### Which biaxial strain in the (001) plane gives GaInSb2 (P-4m2) the right mean nearest-neighbour distance

Here we're looking for the biaxial strain in the (001) plane that gives GaInSb2 (P-4m2) a mean nearest-neighbour distance of 2.720 Å, within 0.001 Å. The calculations are done with PBE+D3(BJ) in VASP. Keep in mind that the choices are -1, -0.5, 0, +0.5 and +1 %. We can't do a run at any other setting.

The first run, at 0 %, gives 2.715 Å. The value so far is too low, and we know that stretching a crystal usually moves its atoms apart. That points us to +1 %, which gives 2.725 Å.

The linear estimate from the last two runs puts the target at about +0.50 %. At +0.5 %, the nearest option, we get 2.720 Å. That's within the tolerance of the target, so we can stop here.